The aim is a band gap of 2.73 eV (within 0.10 eV) among 15 crystals of space group Pmm2. RPBE calculations in GPAW 26.7.0 treat one candidate at a time. The structures used here come from relaxations with PBE.

Below, the candidates are listed with their known mean atomic mass.

```
candidate    mean atomic mass (u)
Ir2SiGe                     121.3
TaAlPb2O6                    71.8
KSn2BiO6                     58.1
Ni2SiGe                      54.5
Hf3SnO8                      65.2
Co3Ir                        92.3
Ge8Te3Se3S2                  79.1
AlBiAsP                      85.5
FeCoPd2                      81.9
KTi2BiO6                     44.0
NaLaZr2O6                    44.0
HfTi2Pb3O9                   69.3
HfTiPb2O6                    73.7
Mg3Cd3Sn2O8                  48.5
Ba2ZrTiO6                    51.0
```

Within crystals of space group Pmm2, previous results link a higher mean atomic mass mostly to a smaller band gap. The next candidate is chosen with this in mind.

We begin with Ni2SiGe, obtaining 0.00 eV.

Since the value is too low, KTi2BiO6 is tried next, having a lower mean atomic mass of 44.0 u. It yields 2.72 eV.

With this, the crystal sought is found after two runs.